The strain along [100] under uniaxial stress is sought at which the band gap of Cd3TeSe2 (Cmc2_1) reaches 1.428 eV, within 0.007 eV. This is answered by calculations with HSE06@PBE in GPAW. Before these calculations, the structures had been relaxed with PBEsol. Available settings: -3.6, -2.4, -1.2 and 0 %. No other settings can be run.

The first run is made at 0 %. It gives 1.456 eV.

Too high a value was returned by the first run. That run had been made at an extreme setting. For this reason the remaining candidates all lie on one side, and -1.2 % is taken next. The result is 1.426 eV.

This is within the tolerance, and the search ends.